A worked example: biaxial strain in the (10-10) plane and the volume per atom of TiOsP (P-62m)

Our question: at what biaxial strain in the (10-10) plane does the volume per atom of TiOsP (P-62m) reach 13.227 Å³, within 0.030 Å³? We answer it with PBEsol calculations in GPAW. Our choice is limited to -3, -2, -1 and 0 %. Any other setting is outside what we can compute.

Run one, at 0 %, gives 13.647 Å³. So far the value is too high. Since stretching a crystal usually gives it more volume, the search moves to -1 %. That run gives 13.482 Å³. Fit a straight line to the last two points. The target falls at roughly -2.5 %. So we run at -3 %, the nearest setting. We get 13.165 Å³. The target lies between the results at -3 % and -1 %. So we try -2 %, which lies between them. It gives 13.321 Å³. So the available settings are not fine enough. The target of 13.227 Å³ falls between the results for -3 % and -2 %, two neighbours, and both miss. The closer result is for -3 %: 13.165 Å³. A linear estimate places the target at about -2.6 %.